**Finding a crystal with a wanted substitution energy among phosphorus-doped crystals**

In this example, the question is which of 9 phosphorus-doped crystals has a substitution energy of 2.20 eV, within 0.30 eV. We calculate the substitution energy for one candidate at a time, using PBEsol in Quantum ESPRESSO. Earlier calculations give the change in volume per atom of each candidate, listed in the table below.

| candidate | crystal structure | defect | change in volume (%) |
|---|---|---|---|
| Nb2WCN2 | P3m1 | P-doped, cell of 24 atoms | 3.876 |
| SbAsTe2S | R3m | P-doped, cell of 35 atoms | -0.301 |
| TaGe2B | P3m1 | P-doped, cell of 36 atoms | -0.490 |
| WMoN2 | P6_3/mmc | P-doped, cell of 32 atoms | 2.940 |
| ZrNb3C4 | R-3m | P-doped, cell of 32 atoms | 2.764 |
| KLaTi2O6 | Pmm2 | P-doped, cell of 40 atoms | 4.243 |
| TaC | rock salt | P-doped, cell of 32 atoms | 2.900 |
| Si3Ge7 | Imm2 | P-doped, cell of 30 atoms | 0.004 |
| BaSr2Hf3O9 | P4/mmm | P-doped, cell of 30 atoms | 4.293 |

Earlier results for phosphorus-doped crystals show that those with a larger change in volume per atom mostly have a higher substitution energy. We can use this to guide the choice. The first candidate is P-doped TaC, and its substitution energy comes out as 1.82 eV. This is too low, so a crystal with a larger change in volume per atom is taken next: P-doped WMoN2, with 2.940 %. It gives 2.13 eV. This crystal matches the target, which ends the search after two runs.